**Screening crystals of space group Cm by minimum direct gap**

The aim is to find, among 11 crystals of space group Cm, one with a minimum direct gap of 1.084 eV to within 0.070 eV. Each candidate was calculated in turn with r2SCAN in VASP.

For all candidates the mean atomic mass is already available:

| candidate | mean atomic mass (u) |
|---|---|
| Ge4SnTe5 | 104.7 |
| Al2GaIn2Sb5 | 96.2 |
| Ga5InP6 | 54.1 |
| Y3AlN4 | 43.7 |
| AlGaIn2P4 | 56.3 |
| AlGaIn2Sb2As2 | 90.0 |
| Zn2Al3GaO8 | 29.2 |
| Sc2Al3InN6 | 30.8 |
| Mg5HgTe6 | 90.6 |
| Ge2Sn2Te3Se | 105.6 |
| AlGaInAs3 | 72.7 |

Going by earlier results for crystals of space group Cm, candidates with a higher mean atomic mass should mostly have a smaller minimum direct gap, so the choice is made on that basis.

First up is Ge4SnTe5: its minimum direct gap comes out at 0.636 eV.

The result is below the target, so we moved to AlGaIn2Sb2As2, whose mean atomic mass is lower at 90.0 u. It gives 0.327 eV.

With AlGaIn2Sb2As2 the result drifted away from the target, against expectation from the mean atomic mass. So the mean atomic mass is not all that counts, and we went on. Since the value falls short, we chose AlGaInAs3, with a lower mean atomic mass of 72.7 u, and obtained 1.038 eV.

This is the crystal sought, so the search ends here.